Take SiC (P6_3mc). We change its shear strain between [11-20] and [0001] until the mean nearest-neighbour distance is 1.890 Å, within 0.001 Å. The calculations are PBE, done in VASP. The catch is that runs exist for 0, +1.8, +3.6 and +5.4 % and for nothing in between.

The first run is at 0 %. It gives 1.895 Å.

With the extreme setting yielding an excessive value in the first run, the remaining candidates all lie on a single side. The subsequent calculation at +3.6 % returns 1.885 Å.

Use the last two points for a linear estimate. That gives about +1.8 %. The available setting nearest to it is +1.8 %, with 1.890 Å.

That result falls inside the tolerance. The search ends here, with three runs in total.